## On the strain along [110] under uniaxial stress required for a given mean nearest-neighbour distance of BaSrTi2O6 (Fm-3m)

For BaSrTi2O6 (Fm-3m), the strain along [110] under uniaxial stress is sought at which the mean nearest-neighbour distance comes to 2.1240 Å, within 0.0009 Å. Each run is a calculation with PET-OMAD-S in UPET 0.3.1. The set of settings at which calculations were possible is limited to -1, -0.5, 0, +0.5 and +1 %.

The search begins at 0 %, where the value obtained is 2.1301 Å.

Given that the present result is too high, and given that stretching a crystal usually moves its atoms apart, the appropriate next setting is -0.5 %. It gives 2.1256 Å.

Since the last step fell short, the next run proceeds further in the same direction, to -1 %. It gives 2.1210 Å.

No available setting meets the target. The target of 2.1240 Å lies between the results for the neighbouring settings -1 % and -0.5 %, yet neither result falls within the tolerance. The closer of the two is -0.5 %, with 2.1256 Å. Linear interpolation between them reaches the target at approximately -0.67 %.